We search 12 films with (11-20) faces for one with an ionisation energy of 5.61 eV to within 0.08 eV, computing each candidate in turn with PBEsol in VASP 6.6.1. The crystal structures were relaxed beforehand with r2SCAN. The candidates and their band gap, as obtained in earlier calculations, are:

| candidate | crystal structure | film | band gap (eV) |
|---|---|---|---|
| SrGaSiH(11-20) | P3m1 | 8.4 Å | 0.5 |
| CsGeCl3(11-20) | R3m | 7.7 Å | 3.1 |
| ScInN2(11-20) | P3m1 | 7.1 Å | 1.3 |
| B2PN(11-20) | R3m | 7.2 Å | 0.2 |
| MgCdSe2(11-20) | R3m | 10.8 Å | 1.8 |
| Ga2SbAs(11-20) | P3m1 | 10.6 Å | 0.8 |
| Si5Sn(11-20) | P3m1 | 8.0 Å, H-capped | 1.1 |
| AlBPN(11-20) | P3m1 | 6.3 Å | 1.8 |
| Si2GeSn(11-20) | P3m1 | 4.1 Å, H-capped | 2.4 |
| Rb2PtC2(11-20) | P-3m1 | 11.0 Å | 0.8 |
| BaCd2P2(11-20) | P-3m1 | 4.5 Å | 1.1 |
| Ge2SnTe2Se(11-20) | P3m1 | 4.2 Å | 0.9 |

Among films with (11-20) faces, previous calculations indicate that those with a larger band gap tend to have a higher ionisation energy. The search uses this trend. The first candidate is BaCd2P2(11-20), with an ionisation energy of 4.01 eV. Since the value lies below the target, we choose Si2GeSn(11-20), a crystal with a larger band gap (2.4 eV). It returns 5.45 eV. Too low: the next candidate needs a larger band gap. CsGeCl3(11-20), at 3.1 eV, yields 5.83 eV. Within the candidate set, the search yields no hit. The expected band gap of the wanted crystal, inferred from the results and the guiding rule, lies between 2.4 eV and 3.1 eV. No untried candidate falls in this range. The closest computed value is 5.45 eV, for Si2GeSn(11-20).